Calculations with LDA in CP2K are used to find, among 13 crystals of space group R-3m, a crystal whose elastic constant C44 equals 52.7 GPa to within 3.0 GPa. Only one candidate is calculated at a time. The following table lists the volume per atom of the candidates as determined in earlier calculations.

```
candidate,volume per atom (Å³)
KScTe2,30.2
GeBi2I2,32.5
GeBi2Te2Se2,27.2
Sc2Te2Se,25.4
In2Se3,24.0
ZnGeSe2,19.4
CdPbSe2,24.4
ScAlN2,9.5
GeSb2Te2Se2,26.1
Cd2TeS,23.0
Ge2TeS,21.8
Cd2SeS,20.7
ScInN2,11.6
```

Among crystals of space group R-3m, earlier results indicate that the elastic constant C44 is mostly lower where the volume per atom is larger. This trend was used in selecting candidates. For ScAlN2, the first candidate, the elastic constant C44 is calculated to be 151.3 GPa. This result is too high, so a crystal with a larger volume per atom is taken next: GeSb2Te2Se2, with a volume per atom of 26.1 Å³. It gives 54.2 GPa. This crystal is thus the one sought, and no further candidates were calculated. In total, two runs were made.